### Adjusting pressure to obtain a given volume per atom for Zn3CdTe2Se2 (Pm)

This section determines the pressure at which Zn3CdTe2Se2 (Pm) attains a volume per atom of 25.35 Å³, within 0.03 Å³, using LDA calculations carried out in VASP. Calculations are available at 0, 0.5, 1 and 1.5 GPa and at no other settings.

A first calculation is made at 0 GPa and returns 25.57 Å³. The value so far is too high. Since pressure lowers the volume per atom, the next setting is 0.5 GPa, which gives 25.36 Å³. The target of 25.35 Å³ is thereby met within the tolerance, after two runs in all.